Among 8 films with (10-10) faces that contain rhodium, we look for a work function of 2.829 eV within 0.090 eV, running r2SCAN calculations in the unnamed plane-wave code for one candidate at a time.

Earlier calculations provide the mean nearest-neighbour distance of each candidate, listed below.

```
candidate,crystal structure,film,mean nearest-neighbour distance (Å)
PdRh(10-10),–,"9 Å, Rh at the surface",2.657
RhPb(10-10),P6/mmm,6.5 Å,2.728
Li2Ga4PtRh(10-10),R-3m,5.0 Å,2.542
RhTe2(10-10),CdI2 type,10.2 Å,2.589
ThAlRh(10-10),P-62m,18.4 Å,2.752
PtRh(10-10),R-3m,5.5 Å,2.620
ThGaRh(10-10),P-62m,18.4 Å,2.750
ThRh2(10-10),P6_3/mmc,16.2 Å,2.708
```

Earlier results for films with (10-10) faces that contain rhodium show that those with a larger mean nearest-neighbour distance mostly have a smaller work function, and this guides the choice.

For PtRh(10-10), the first candidate, we get 5.183 eV.

Too high. We therefore turn to ThAlRh(10-10), whose mean nearest-neighbour distance is larger at 2.752 Å, and obtain 2.836 eV.

This crystal is the one the search looks for, so it ends here.